Which of 12 crystals that contain phosphorus has a density of 3.999 g/cm³, within 0.200 g/cm³? The density is calculated with PBE+D3(BJ) in Quantum ESPRESSO for one candidate at a time.

The candidates and their known mean atomic masses are as follows.

| candidate | structure | mean atomic mass (u) |
|---|---|---|
| Al4B4AsP3N4 | P-6m2 | 23.44 |
| InP | zinc blende | 72.90 |
| ZnCdP2O6 | R3 | 33.57 |
| AlB3P2N2 | Imm2 | 18.67 |
| AlP | zinc blende | 28.98 |
| Ge2P2Te | P-3m1 | 66.96 |
| Zn3Pb2P2O2 | I4/mmm | 78.28 |
| CdPTe3 | C2/m | 105.24 |
| SiPbP2 | P3m1 | 74.31 |
| Ga4PN3 | Imm2 | 43.99 |
| Hg2PCl | P3m1 | 116.90 |
| AlPN2 | P-6m2 | 21.49 |

For crystals that contain phosphorus, previous results indicate that the density is mostly higher where the mean atomic mass is higher. The search uses this to select candidates. Zn3Pb2P2O2 is taken first, with a result of 7.914 g/cm³. This is too high, so a crystal with a lower mean atomic mass comes next: AlB3P2N2, with a mean atomic mass of 18.67 u. It gives 2.212 g/cm³. A straight line through the last two results puts the target at a mean atomic mass of about 37.35 u. Among the crystals left, ZnCdP2O6 comes nearest, with 33.57 u, and it gives 3.728 g/cm³. The result is too low. The next candidate therefore has a higher mean atomic mass: Ga4PN3, at 43.99 u, which gives 5.368 g/cm³. After four runs, the search closes without a crystal of the required kind. The rule applied throughout, together with the values obtained, points to a mean atomic mass between 33.57 u and 43.99 u, yet no remaining candidate lies in that range. Of the computed crystals, ZnCdP2O6 comes nearest, with 3.728 g/cm³.